On the dependence of the in-plane stress of HfSiSnO6 (P2) on biaxial strain in the (001) plane

For HfSiSnO6 (P2), we seek the biaxial strain in the (001) plane that brings the in-plane stress to −1.8 GPa, allowing a deviation of 0.2 GPa. The values come from MACE calculations with MACE-MPA-0. Calculations are available at -2, -1, +1 and +2 % and at no other settings.

At +2 %, the starting point, the result is 1.9 GPa. So far the result is too high. It is known that more stretching needs more tensile stress, and this points the search toward +1 %. The value there is 0.9 GPa. The linear estimate from the last two runs is about −1.7 %, and the nearest available setting, −2 %, yields −1.7 GPa. Since this falls within the tolerance, the search is complete.